We ask which of 11 crystals that contain silver has an elastic constant C13 of 24.3 GPa, within 3.0 GPa. The elastic constant C13 is calculated with PET-MAD-S 1.6 in UPET, one candidate at a time.

As a starting point, the following table gives the formation energy of each candidate, taken from earlier calculations.

| candidate | structure | formation energy (eV/atom) |
|---|---|---|
| TiAgIrRu | P3m1 | 0.0360 |
| Ca4Li2CdAg | R-3m | -0.1935 |
| Zn2In3Ag3 | P-6m2 | 0.0327 |
| LaAg3B2 | P6/mmm | 0.4011 |
| GaAgSe2 | I-42d | -0.5446 |
| BeAg2SnS4 | I-42m | -0.5496 |
| AgIrRuMo | P3m1 | 0.1950 |
| Li5AgCl6 | P-3m1 | -1.8394 |
| AlCuAgIr | P3m1 | -0.1400 |
| K2AgF4 | I4/mmm | -2.2999 |
| TiAg4S4 | I-42m | -0.5778 |

Earlier results give a useful pointer here: among crystals that contain silver, those with a higher formation energy tend, in most cases, to have a higher elastic constant C13 as well.

The search starts with AlCuAgIr, whose elastic constant C13 is found to be 87.9 GPa. Being above the target, this result leads us to Li5AgCl6, which has a lower formation energy of -1.8394 eV/atom. The calculation returns 22.5 GPa. This crystal is therefore the one being looked for, and the search stops.